### Finding the strain along [001] under uniaxial stress that gives Sr2HfMnO6 (P4/mmm) a target density

This page tracks a search for the strain along [001] under uniaxial stress that brings the density of Sr2HfMnO6 (P4/mmm) to 6.554 g/cm³ within 0.006 g/cm³, with each run done in VASP at the PBE level. The settings open to us are -3, -2, -1 and 0 %, and no runs are possible in between.

Starting from 0 %, the result is 6.515 g/cm³. Our current value is too low. Physics points the way here: stretching a crystal usually lowers its density. Following that, we moved to −2 % and obtained 6.593 g/cm³. A linear estimate based on the last two runs suggests about −1.0 %, so the next run is at −1 %, which comes out at 6.554 g/cm³. That is close enough to the target of 6.554 g/cm³, and no further runs are needed.